## Identification of a crystal with a target electron affinity among films with (11-20) faces

The question to be answered is which of 12 films with (11-20) faces has an electron affinity of 4.448 eV, within 0.070 eV. The electron affinity is calculated for one candidate at a time with r2SCAN in GPAW. Before the values were computed, the structures were relaxed with PBE. For each candidate, the band gap has been calculated previously. These values are collected in the table.

| candidate | crystal structure | film | band gap (eV) |
|---|---|---|---|
| LiGaAsI(11-20) | R3m | 6.2 Å | 1.110 |
| CuAgCl2(11-20) | P3m1 | 7.9 Å | 1.626 |
| GaInAsP(11-20) | R3m | 6.2 Å | 0.709 |
| AlGaAsN(11-20) | P3m1 | 7.2 Å | 0.752 |
| CdSiAs2(11-20) | – | 8 Å, As at the surface | 0.518 |
| CaCuP(11-20) | P6_3/mmc | 4.0 Å | 1.135 |
| In2B2SbP3(11-20) | – | 7 Å, Sb at the surface | 0.556 |
| LiCuCl2(11-20) | P3m1 | 7.8 Å | 2.763 |
| Al2GaAsP2(11-20) | P3m1 | 7.9 Å | 1.573 |
| GaAlN2(11-20) | P3m1 | 9.5 Å | 2.740 |
| Si3Sn(11-20) | R3m | 8.1 Å, H-capped | 1.385 |
| SiGe3(11-20) | P3m1 | 6.0 Å, H-capped | 2.193 |

The selection is guided by earlier results for films with (11-20) faces, in which a larger band gap mostly accompanies a smaller electron affinity.

CuAgCl2(11-20) is calculated first. The result is 3.940 eV. A value below the target calls for a crystal with a smaller band gap. The choice falls on LiGaAsI(11-20) (1.110 eV), which yields 4.102 eV. This is too low, so a crystal with a smaller band gap is taken next: GaInAsP(11-20), whose band gap is 0.709 eV. It gives 4.644 eV. From a linear estimate based on the last two results, the target should be met at a band gap near 0.854 eV. The closest candidate left is AlGaAsN(11-20), with 0.752 eV, for which 4.496 eV is obtained. This crystal is therefore the one sought, and the search is ended.